Target: a band gap of 1.16 eV, within 0.07 eV, among 9 crystals of two elements. Each candidate is calculated separately with r2SCAN+D3(BJ)-ATM+SOC in the unnamed code. The candidates and their mean nearest-neighbour distance, taken from earlier calculations:

```json
[
  {"candidate": "InSe (P6_3/mmc)", "mean nearest-neighbour distance (Å)": 2.64},
  {"candidate": "InSe (rock salt)", "mean nearest-neighbour distance (Å)": 2.92},
  {"candidate": "InTe (rock salt)", "mean nearest-neighbour distance (Å)": 3.10},
  {"candidate": "AgAu5 (R32)", "mean nearest-neighbour distance (Å)": 2.87},
  {"candidate": "GaSb (zinc blende)", "mean nearest-neighbour distance (Å)": 2.64},
  {"candidate": "Pt2Si (I4/mmm)", "mean nearest-neighbour distance (Å)": 2.46},
  {"candidate": "AlAs (wurtzite)", "mean nearest-neighbour distance (Å)": 2.45},
  {"candidate": "ZnSe (zinc blende)", "mean nearest-neighbour distance (Å)": 2.44},
  {"candidate": "InS (R-3m)", "mean nearest-neighbour distance (Å)": 2.52}
]
```

The selection uses a trend seen in earlier results for crystals of two elements: a larger mean nearest-neighbour distance mostly comes with a smaller band gap.

Starting with AlAs gives 2.03 eV.

The result is too high. GaSb, with a larger mean nearest-neighbour distance of 2.64 Å, follows and gives 0.30 eV.

The straight line through the two latest results reaches the target near a mean nearest-neighbour distance of 2.55 Å. The nearest candidate left is InS, at 2.52 Å, which gives 1.19 eV.

This is within the tolerance of the target, so this crystal is the one sought.